The aim is to find which of 11 crystals that contain germanium has a density of 2.91 g/cm³ within 0.20 g/cm³. Calculations with LDA in CP2K treat the candidates one after the other.

The candidates and their known mean atomic mass are as follows.

```
candidate          mean atomic mass (u)
GeSnBi4Te8 (C2/m)                 146.3
Na6GeSe (P-6m2)                    36.2
Ge2TeSe (P4/mmm)                   88.0
GeO2 (P6_3/mmc)                    34.9
SiGe7 (C2/m)                       67.1
Ge5SnN8 (Pm)                       42.4
Si2Ge2PbC (Imm2)                   70.1
Si5Ge (C2/m)                       35.5
GeSnO4 (I4_1md)                    42.6
Ti4Si3Ge (P2/m)                    43.5
Ge4Te2SeS (C2/m)                   82.1
```

Earlier results for crystals that contain germanium show that those with a higher mean atomic mass mostly have a higher density, and this guides the choice of candidates. Our first calculation, for Ge5SnN8, gives 5.62 g/cm³. The result lies above the target, which points to GeO2 with its lower mean atomic mass of 34.9 u. It yields 2.91 g/cm³. The crystal thus meets the target of 2.91 g/cm³, and no further candidate is needed.